Screening crystals of space group Cm for a given shear modulus

Among 9 crystals of space group Cm, the search looks for a shear modulus of 9 GPa, allowing 1 GPa. Each candidate is calculated separately with PET-OMat-S+D3(BJ) in UPET 0.3.1. From earlier calculations, the volume per atom is known for each candidate. The values are:

| candidate | volume per atom (Å³) |
|---|---|
| Al5Ga3Sb8 | 29.035 |
| Ga2In4Se3S3 | 24.415 |
| In3Se2S | 28.284 |
| InBi2SbTe6 | 32.355 |
| CsRbK2Se6 | 32.421 |
| Bi4AsTeSe3Br | 29.808 |
| As4Se3S3 | 22.018 |
| AlGaIn3AsP4 | 23.729 |
| GaIn4P5 | 24.387 |

Among crystals of space group Cm, a larger volume per atom has mostly gone with a lower shear modulus in earlier results. The search uses this as a guide.

For As4Se3S3, the first candidate, the shear modulus is 20 GPa. This is too high, so the next candidate has a larger volume per atom: In3Se2S, with 28.284 Å³. It gives 16 GPa. Above target, so the next candidate is InBi2SbTe6, with a larger volume per atom of 32.355 Å³. It gives 16 GPa. Since the value is above the target, the search moves to a larger volume per atom. CsRbK2Se6, at 32.421 Å³, yields 9 GPa. With this result inside the tolerance, the crystal is identified and the search is complete after four runs.